Using UPET with PET-MAD-S 1.6, several runs were made to find the pressure at which BaCaZr2O6 (P4/mmm) has a lattice parameter a of 4.092 Å, allowing a difference of 0.007 Å. Only a fixed set of settings is available for the runs, namely 0, 2.5, 5 and 10 GPa.

The first run, at 0 GPa, gives 4.154 Å. Because pressure usually shortens the lattice parameters, and the value at this point is too high, it makes sense to move to 2.5 GPa. This run gave 4.134 Å. Drawing a straight line through the last two results puts the target at about 7.8 GPa. The closest available setting is 10 GPa, and there the value is 4.079 Å. The results at 2.5 GPa and 10 GPa are on either side of the target. The next run is therefore at 5 GPa, between them, and gives 4.114 Å. The target of 4.092 Å lies between the results for 5 GPa and 10 GPa, which are neighbouring settings, but neither result is within the tolerance. The closest is 10 GPa, with 4.079 Å. A straight line between the two results reaches the target at about 8.1 GPa.